# Setting biaxial strain in the (001) plane to reach a chosen volume per atom in GdTiGe (I4/mmm)

The volume per atom of GdTiGe (I4/mmm) is to be brought to 19.86 Å³, within 0.04 Å³, by adjusting the biaxial strain in the (001) plane. All runs use PBEsol in VASP 6.6.1. Calculations are available only at the following settings: -3, -2, -1 and 0 %.

A first calculation is made at 0 %, with the result 20.65 Å³. At this stage the result is too high. It is known that stretching a crystal usually gives it more volume. The search therefore moves to -1 %, where the value is 20.37 Å³. A straight line through the last two runs reaches the target at about -2.8 %. The nearest available setting, -3 %, gives 19.86 Å³. This lies within the tolerance, and the search ends here.

The table below lists all runs described above, in the order in which they were carried out.

```
strain (%)  volume per atom (Å³)
0                          20.65
-1                         20.37
-3                         19.86
```